We have 15 crystals that contain silver and want the one whose density is 4.0 g/cm³, within 0.4 g/cm³. Each candidate gets its own PBEsol calculation in the unnamed code, one after another. To guide the choice, this is the mean atomic mass of every candidate, already known:

```
candidate,mean atomic mass (u)
LuAgSe2 (R-3m),110.2
BaAg2As2 (I4/mmm),100.6
AgF (zinc blende),63.4
KAg (CsCl type),73.5
TiAg (P4/nmm),77.9
AgI (wurtzite),117.4
Ag5Pb2O6 (P-31m),80.7
AgAu (WC type),152.4
FeAgSe2 (R-3m),80.4
Rb2InAgCl6 (Fm-3m),60.6
AgGaS2 (chalcopyrite),60.4
Ag2O (Pn-3m),77.2
TaAgO3 (R3c),67.4
LaAgSO (P4/nmm),73.7
Ag3Pt (Cu3Au type),129.7
```

Earlier results for crystals that contain silver show that a higher mean atomic mass mostly goes with a higher density, and we use that to pick the next candidate.

1. The first candidate is AgAu, with a density of 15.0 g/cm³.
2. The result is too high, so a crystal with a lower mean atomic mass comes next: Rb2InAgCl6, with a mean atomic mass of 60.6 u. It gives 3.7 g/cm³.

So the search stops here, since this crystal is the one we were after, found after two runs.